The strain along [010] under uniaxial stress is sought at which Ta2O5 (Cmmm) has a volume per atom of 13.869 Å³ within 0.007 Å³. Each run is a PBEsol calculation in VASP 6.6.1. Runs can be performed at 0, +0.8, +1.6 and +2.4 % and at no other setting.

A first run at 0 % yields 13.821 Å³. Because stretching a crystal usually gives it more volume, a value that is too low calls for a move to +1.6 %. That setting gives 13.915 Å³. The last two runs, joined by a straight line, reach the target at about +0.82 %. The run at +0.8 %, the nearest setting, yields 13.868 Å³. The result is within the tolerance, so the search stops here, after three runs.